Using PBE in GPAW 26.7.0, we look for the biaxial strain in the (001) plane that brings the mean nearest-neighbour distance of CdCu2SnO4 (C2/m) to 1.9386 Å, within 0.0010 Å. We restrict the search to -1.5, -0.75, 0, +0.75 and +1.5 %, since these are the only settings at which a run is possible.

The first run, at 0 %, gives 1.9445 Å. The last value is too high, and stretching a crystal usually moves its atoms apart. So we step to -0.75 %, where the calculation returns 1.9379 Å. We stop here: -0.75 % gives 1.9379 Å, close enough to 1.9386 Å, and the search takes two runs.